Finding the right pressure for a target density in ZnSe (zinc blende)

Using Stillinger-Weber in LAMMPS, I looked for the pressure at which the density of ZnSe (zinc blende) equals 5.502 g/cm³ to within 0.010 g/cm³. The settings available to me were limited to 0, 1, 2 and 3 GPa.

I started at 0 GPa and got 5.263 g/cm³. So far the value was too low. It is well established that pressure raises the density, so the next setting to try was 1 GPa, and it gave 5.346 g/cm³. The linear estimate from the last two runs is about 2.9 GPa. The nearest setting I can use is 3 GPa, which gives 5.500 g/cm³. That is close enough to the target of 5.502 g/cm³, so the search ends after three runs.